Which biaxial strain in its plane brings the effective electron mass of CrMoO6 (single layer) to 1.01 mₑ, within 0.01 mₑ? Calculations with r2SCAN, carried out in VASP 6.6.1, settle this. The available runs are limited to -1, -0.5, 0, +0.5 and +1 %.

We begin at +1 %. The result is 1.11 mₑ.

The opening run sat at one end of the range of settings. Its value is too high. This leaves only the settings on one side. The search continues with +0.5 %, which yields 1.08 mₑ.

A linear estimate from the last two runs puts the target near -0.67 %. We run at -0.5 %, the closest available setting, and obtain 1.01 mₑ.

The target is reached at -0.5 %, where the value is 1.01 mₑ. This took three runs.